# Finding a crystal with a given density among crystals that contain sulfur

The question is which of 13 crystals that contain sulfur has a density of 4.754 g/cm³, within 0.100 g/cm³. The density is calculated for one candidate at a time, with LDA in CP2K 2026.2.

We know the mean atomic mass of each candidate in advance. The table shows these values.

```
candidate,structure,mean atomic mass (u)
Sn4Pb4TeSe3S4,I4/mmm,112
Ni3Sn2S2,R-3m,68
TlBiS2,P6_3/mmc,119
MgZn3S4,R3m,44
TlCu4S3,P4/mmm,69
Mg2Zn2TeS3,Amm2,50
Cd3Se2S,Immm,88
MnZnS2,R3m,46
GaCuTeS,Cc,73
FeCoSb2PS,Pm,70
Ge3SeS2,P2/m,60
Si2SeS3,Cm,39
Ge3TeSeS,Cm,76
```

Within crystals that contain sulfur, crystals with a higher mean atomic mass mostly show a higher density. This comes from earlier results. It guides which candidate we try. We start with FeCoSb2PS. The calculation gives 7.271 g/cm³. The value is too high. We therefore choose a crystal with a lower mean atomic mass. That crystal is Si2SeS3, with 39 u. It gives 2.710 g/cm³. A straight line through the last two results puts the target at a mean atomic mass of about 53 u. Among the remaining candidates, Mg2Zn2TeS3 comes nearest, at 50 u. It gives 3.689 g/cm³. A linear estimate from the last two results points to a mean atomic mass of about 62 u. The closest remaining candidate is Ge3SeS2, with 60 u. Its result is 5.160 g/cm³. This search did not find a suitable crystal. For the target of 4.754 g/cm³, the wanted mean atomic mass should lie between 50 u and 60 u. This range follows from the results so far and from the rule used in the search. No candidate still to be tried falls in it. The closest result in four runs was 5.160 g/cm³, found for Ge3SeS2.